Among 14 crystals that contain zinc, I looked for one with a minimum optical phonon frequency of 108.8 cm⁻¹, within 4.0 cm⁻¹, calculating one at a time with PBEsol in VASP 6.6.1. Earlier calculations already give the volume per atom of every candidate, listed below.

\begin{tabular}{lrr}
\hline
candidate & structure & volume per atom (Å³) \\
\hline
Zn2CdTeS2 & P3m1 & 23.8 \\
CaZn2O3 & I-4m2 & 13.4 \\
HfZnGa2N4 & I-42m & 12.3 \\
Mg4ZnO5 & Immm & 9.4 \\
Zn2GaCuS4 & I-42m & 18.8 \\
Zn3CdO4 & I-42m & 12.8 \\
Zn2GaAgTe4 & I-42m & 28.9 \\
MgZn2Se2S & I-4m2 & 22.4 \\
TaZn3 & Cu3Au type & 14.5 \\
Zn2CdSe2S & P3m1 & 23.2 \\
La2ZnNiO6 & R-3 & 11.4 \\
ZnAlSbTe & R3m & 28.7 \\
LiZnAl & P4mm & 16.6 \\
Zn5Hg3SeS7 & P3m1 & 21.9 \\
\hline
\end{tabular}

For crystals that contain zinc, previous results suggest that the volume per atom and the minimum optical phonon frequency mostly move in opposite directions. Candidates with a larger volume per atom should therefore have a lower minimum optical phonon frequency, and I chose on that basis.

The first candidate was ZnAlSbTe, and its minimum optical phonon frequency came out as 44.5 cm⁻¹. The value was below the target. Going to a smaller volume per atom meant Zn2GaCuS4, at 18.8 Å³, which gave 87.6 cm⁻¹. A linear estimate from the last two results gives a volume per atom of about 13.9 Å³. The nearest candidate still left was CaZn2O3 (13.4 Å³), which gave 110.6 cm⁻¹. This one fits, and the search ended after three runs.